The search covers 12 crystals of three elements. The target is a minimum direct gap of 0.8 eV with a tolerance of 0.1 eV, and each candidate is calculated singly with LDA in CP2K 2026.2. For each candidate, earlier calculations provide the mean nearest-neighbour distance. They are summarised below.

| candidate | structure | mean nearest-neighbour distance (Å) |
|---|---|---|
| CaSiAs2 | I-42d | 2.47 |
| ScAlO3 | Cm | 1.87 |
| Y2Ge2Te5 | P-3m1 | 2.94 |
| Y2CdSe4 | P3m1 | 2.61 |
| TiHgO3 | Imma | 2.00 |
| Mo2Se3S | P-3m1 | 2.47 |
| GaInS3 | Cmc2_1 | 2.32 |
| Zr2Pb3S7 | I4/mmm | 2.57 |
| Mg3GeO4 | Cm | 1.99 |
| Si2GeC | I-42d | 2.03 |
| In2PBr | R3m | 2.67 |
| AlCuO2 | P6_3/mmc | 1.86 |

Earlier work on crystals of three elements links the mean nearest-neighbour distance to the minimum direct gap inversely. Where the mean nearest-neighbour distance is larger, the minimum direct gap mostly falls. This guides the selection. The first candidate is Mg3GeO4. Its minimum direct gap comes out as 2.6 eV. The target lies below this value. The next crystal should have a larger mean nearest-neighbour distance, and In2PBr, at 2.67 Å, is chosen. Its result is 1.2 eV. A straight line through the last two results puts the target at a mean nearest-neighbour distance of about 2.86 Å. Of the remaining candidates, Y2Ge2Te5 comes nearest, with 2.94 Å. It gives 0.9 eV. Y2Ge2Te5 meets the target with 0.9 eV. The search needed three runs.